La2Br3Cl3 (Pm): minimum direct gap controlled by shear strain between [010] and [001]

We look for the shear strain between [010] and [001] that brings the minimum direct gap of La2Br3Cl3 (Pm) to 3.455 eV, within 0.005 eV, using PBEsol calculations in Quantum ESPRESSO. Only the settings 0, +1.8, +3.6 and +5.4 % are available for runs.

The search starts at 0 %, which gives 3.517 eV. With the first run at the edge of the range already too high, the remaining candidates all lie on one side. The next is +1.8 %, with 3.498 eV. A straight line through the last two runs reaches the target at about +5.9 %. The nearest available setting is +5.4 %, which gives 3.409 eV. By a straight line through the last two points, the target lies at about +3.5 %. +3.6 % is nearest and gives 3.456 eV. The result is close enough to 3.455 eV, and the search is complete after four runs.